The question for this entry: at which pressure does the mean nearest-neighbour distance of LaFeAsO (P4/nmm) reach 2.338 Å, within 0.001 Å? We answer it with r2SCAN calculations in VASP. The setup allows runs at 0, 1.5, 3 and 6 GPa and at nothing in between.

At 3 GPa the result is 2.325 Å. The value so far is too low. Since pressure usually brings the atoms closer together, the next setting to try is 0 GPa, which gives 2.337 Å. This is close enough to the target of 2.338 Å, and the search stops after two runs.